Which of 8 crystals with the half-Heusler structure has a maximum zone-centre phonon frequency without LO shift of 217.7 cm⁻¹, within 7.0 cm⁻¹? The candidates are calculated one by one with PW91 in GPAW 26.7.0.

The mean atomic mass of each candidate is already known and is listed below.

| candidate | mean atomic mass (u) |
|---|---|
| HfNiSn | 119 |
| LuPtSb | 164 |
| PdPtSi | 110 |
| LiZnN | 29 |
| TiNiSn | 75 |
| NiPdSi | 64 |
| YPtSb | 135 |
| ZrNiSn | 90 |

For crystals with the half-Heusler structure, earlier results indicate that the maximum zone-centre phonon frequency without LO shift is mostly lower where the mean atomic mass is higher. The choice of the next candidate follows this.

Starting with TiNiSn, the calculation gives a maximum zone-centre phonon frequency without LO shift of 243.5 cm⁻¹.

This is too high, so a crystal with a higher mean atomic mass is taken next: ZrNiSn, whose mean atomic mass is 90 u. It gives 220.2 cm⁻¹.

The search is complete, since this crystal meets the target, 217.7 cm⁻¹.